Nb2VN3 (Cm): finding the strain along [100] under uniaxial stress that gives the wanted density

The task: find the strain along [100] under uniaxial stress at which Nb2VN3 (Cm) has a density of 7.820 g/cm³, within 0.010 g/cm³. We use PBEsol in Quantum ESPRESSO for each run. Pick from -1.2, 0, +1.2 and +2.4 %. Those are the only settings we can run.

At 0 %, the first run gives 7.895 g/cm³.

The last value was too high. Since stretching a crystal usually lowers its density, the right move is toward +2.4 %. The result there is 7.792 g/cm³.

A straight line through the last two points meets the target at roughly +1.7 %. So we try +1.2 % next. The result is 7.844 g/cm³.

The settings +1.2 % and +2.4 % are neighbours, and the target of 7.820 g/cm³ lies between their results. Neither result is within the tolerance, though. The closest is +1.2 %, with 7.844 g/cm³. A straight line between the two results reaches the target at about +1.8 %.